### Selecting a crystal from the crystals of four elements by its formation energy

The aim was to identify, among 11 crystals of four elements, a crystal whose formation energy is -0.697 eV/atom to within 0.060 eV/atom, with each candidate calculated in turn by PET-OMAD-S in UPET. The volume per atom of each candidate is known from earlier calculations and is listed in the following table.

```
candidate   structure  volume per atom (Å³)
GaInSb2N4         I-4                  15.8
Hf2NbMoSi4       Pmmm                  15.9
Ba3SrLi4P4       C2/m                  24.0
Zr2HfNbN4       P-6m2                  11.3
LiGaInPt        F-43m                  15.8
HfTa6NbC4          Cm                  13.9
HfTiRuN3         P3m1                  10.0
La2ZnAgSb4      P-4m2                  25.2
ZrNbPd2Si4         Pm                  15.3
Zr2HfTiN4        P2/m                  11.1
BePb3SeS3         R3m                  27.4
```

Since earlier results for crystals of four elements show that a larger volume per atom mostly goes with a higher formation energy, the candidates are chosen with this in mind.

1. The first candidate is ZrNbPd2Si4, with a calculated formation energy of -0.550 eV/atom.
2. With the result above the target, we turned to HfTa6NbC4, whose volume per atom of 13.9 Å³ is smaller, and found -0.646 eV/atom.

Since this lies within the tolerance, this crystal is the one that was looked for, and two runs were needed in all.